Control of the number of layers to set the band gap of HfSeS (R3m)

Calculations with PBE0@PBE (GPAW) are used to find the number of layers that brings the band gap of HfSeS (R3m) to 1.593 eV, within 0.040 eV. Structural relaxation was performed with PBE+D3(BJ) before the property calculations. Calculations are available only at the following settings: 1, 2, 3 and 4 layers.

The search starts at 3 layers, giving 1.804 eV.

The result is above the target. A single run does not indicate the direction, so 1 layer is tested next, giving 2.347 eV.

The step went the wrong way. A run on the opposite side, at 4 layers, gives 1.573 eV.

With this result inside the tolerance, the search concludes after three runs.